W (bcc): the thickness of a film with (001) faces that gives a density of states near the Fermi level of 1.170 states/eV per atom within 0.009 states/eV per atom is sought. Each run uses PW91 in VASP 6.6.1. Geometry came from a prior PBEsol relaxation. The grid of settings is fixed at 4.7, 6.3, 7.9 and 9.5 Å, so every run has to use one of these.

The starting run, at 4.7 Å, yields 1.757 states/eV per atom. Starting at an end of the range gave a value that was too high. That leaves settings on one side only. The next run uses 6.3 Å and gives 1.194 states/eV per atom. Still short of the target. Further on, at 7.9 Å: 1.172 states/eV per atom. That meets the target of 1.170 states/eV per atom within tolerance. Search closed after three runs.